Our task concerns Si3Sn (P-4m2). We look for the biaxial strain in the (110) plane at which its density is 3.655 g/cm³, within 0.005 g/cm³. The calculations use SevenNet-0 and run in SevenNet. Only the following settings can be chosen for a run: -1, 0, +1 and +2 %.

At 0 %, the first calculation yields 3.621 g/cm³. The current value is too low. Here the physics helps, since stretching a crystal usually lowers its density. The next setting is therefore -1 %. It gives 3.658 g/cm³. This is within the tolerance. So the search stops here. We can also estimate the exact setting. Interpolating between the runs, exactly 3.655 g/cm³ is reached at about -0.92 %.